**Finding a crystal with a chosen minimum direct gap among crystals of four elements**

Among 14 crystals of four elements, one with a minimum direct gap of 2.849 eV is wanted, to within 0.100 eV. The minimum direct gap is obtained for each candidate in turn with PBE, using SIESTA. The table below gives the formation energy of each candidate, taken from earlier calculations.

```
candidate	formation energy (eV/atom)
Cs2AgSbBr6 (Fm-3m)	-1.3309
Mg3ZnHg2Te6 (P3m1)	-0.5582
Mg3TeSeS (Imm2)	-1.1708
HfZn2PbO6 (R3)	-1.8050
Sc4AlIn2N7 (R3m)	-1.3185
CdPbSeS (P6_3mc)	-0.5331
LiLaMo2O8 (I-4)	-2.5475
CaSnB2O6 (R-3)	-2.5189
SrGaSnH (P3m1)	-0.5198
YAlInN3 (P2_1)	-1.0701
CsRbZrCl6 (F-43m)	-2.2296
BaSrAsI (R3m)	-1.6871
Mg2Hg2Te3Se (Fmm2)	-0.6036
NaLiTa2O6 (Amm2)	-2.6943
```

Previous work on crystals of four elements shows that a higher formation energy usually goes with a smaller minimum direct gap. Within crystals of four elements, this serves as a guide when choosing which candidate to calculate.

1. The search starts with CdPbSeS, which gives 1.270 eV.
2. The value is too low. A crystal with a lower formation energy is taken next, HfZn2PbO6 (-1.8050 eV/atom), and gives 1.496 eV.
3. This is too low, so the next candidate has a lower formation energy: NaLiTa2O6, with -2.6943 eV/atom. It gives 2.795 eV.

That is within the tolerance: NaLiTa2O6 gives 2.795 eV, and three runs were needed in all.